We look for the biaxial strain in the (0001) plane at which GeSnPbC (P3m1) has a volume per atom of 24.3 Å³, within 0.1 Å³. The runs use PBEsol in GPAW. Admissible settings: -1.5, 0, +1.5 and +3 %. No intermediate values can be computed.

The first run, at 0 %, gives 23.2 Å³.

The value so far is too low. Since stretching a crystal usually gives it more volume, the next run uses +3 %. It gives 24.2 Å³. The deviation from the target 24.3 Å³ is within the tolerance. The search ends here.